**What pressure gives ZrO2 (fluorite) the wanted density**

For ZrO2 (fluorite) I look for the pressure that brings the density to 6.339 g/cm³, give or take 0.010 g/cm³, using rigid-ion Morse in LAMMPS. My calculations are restricted to 0, 2.5, 5, 7.5 and 10 GPa, so the answer has to come from those runs.

Run 1, at 5 GPa, gives 6.295 g/cm³. The last result is too low, and pressure raises the density. I therefore chose 7.5 GPa as the next setting. Result: 6.342 g/cm³. That is within the tolerance, so I stop here after two runs.